At which biaxial strain in the (001) plane does the strain normal to the plane of Sc3Ga2InN6 (Cm) reach -1.4 %, within 0.2 %? We answer this with PBEsol calculations in the unnamed code. The available runs cover -1.5, -0.75, +0.75 and +1.5 % and no other settings.

The search begins at -1.5 %, with a result of 1.6 %.
The current result is too high, and a crystal that is stretched in a plane usually gets thinner across it. The next run therefore uses -0.75 % and yields 0.8 %.
A linear estimate from the last two runs puts the target near +1.31 %. We run at +1.5 %, the closest available setting, and obtain -1.4 %.
The target of -1.4 % is met within the tolerance, so no further run is needed.

The table below gives each run in turn, in the order in which it was made.

```
strain (%),normal strain (%)
-1.5,1.6
-0.75,0.8
1.5,-1.4
```